We are given 14 crystals that contain tellurium and need one with an elastic constant C12 of 39.57 GPa, to within 3.00 GPa. Candidates are calculated one by one using PBE in the unnamed code. Here are the candidates together with their volume per atom, taken from earlier calculations.

```
candidate,volume per atom (Å³)
In2Te5 (I4/m),36.9
Ga2HgTe4 (I-4),33.7
CaTiTeO2 (P3m1),16.8
CdPbTe2 (R-3m),31.9
CdTe (wurtzite),36.3
MgZnTe2 (P4/mmm),25.5
Sn3Te2S (P-3m1),30.0
CdHgTeS (P-4m2),31.2
ZnSn3Te4 (Pm-3m),30.8
TiZnTeC (R3m),19.8
ZnHgSiTe4 (I-4),33.5
ZnBe3Te2S2 (R3m),20.0
BaTe (rock salt),44.1
ZrTeO (P2_13),18.8
```

Here we rely on earlier results for crystals that contain tellurium, in which a larger volume per atom mostly goes together with a lower elastic constant C12.

A first calculation on CdHgTeS returns 23.34 GPa.

As the value falls short of the target, the next candidate should have a smaller volume per atom. This is MgZnTe2, at 25.5 Å³, which gives 40.78 GPa.

Since this crystal meets the target, the search is complete after two runs.